Mg2Si (antifluorite): steering its in-plane stress with the biaxial strain in the (110) plane

At which biaxial strain in the (110) plane does the in-plane stress of Mg2Si (antifluorite) reach -1.4 GPa, to within 0.1 GPa? Calculations with LDA in Quantum ESPRESSO 7.5 answer the question. The available runs cover -1, -0.5, +0.5 and +1 % and nothing in between.

The first run, at +1 %, gives 1.3 GPa. So far the result is too high, and more stretching needs more tensile stress. That points the search toward +0.5 %, where the value becomes 0.7 GPa. A linear estimate from the last two results points to about -1.25 %. We run the nearest available setting, -1 %, and get -1.4 GPa. The value meets the target of -1.4 GPa within the tolerance. The search is complete after three runs.